## Setting the effective hole mass of GaCuW2O8 (C2/c) through the biaxial strain in the (100) plane

At which biaxial strain in the (100) plane does the effective hole mass of GaCuW2O8 (C2/c) reach 2.34 mₑ, within 0.01 mₑ? We answer this with r2SCAN calculations in VASP 6.6.1. The choice of setting is limited to -2, -1, 0 and +1 %.

The first run, at 0 %, gives 2.50 mₑ. The value is above the target. To find the direction, we run at -2 % and get 2.34 mₑ. This lies within the tolerance. The search stops here, after two runs.